The question considered here is which biaxial strain in the (001) plane gives Ba2Si (antifluorite) a strain normal to the plane of 0.8 %, to within 0.2 %. It is answered with CHGNet 0.3.0+D3(BJ) calculations carried out in the chgnet package. The set of settings at which calculations were possible is limited to -1.5, -0.75, +0.75 and +1.5 %.

The first calculation, at +0.75 %, gives −0.9 %. Given that the present result is too low, and given that a crystal that is stretched in a plane usually gets thinner across it, the appropriate next setting is −1.5 %. It gives 1.5 %. Drawing a straight line through the two most recent results suggests about −0.84 %. The run is therefore made at −0.75 %, the nearest available setting, and yields 0.8 %. This value meets the target of 0.8 % within the tolerance, so no further runs are required.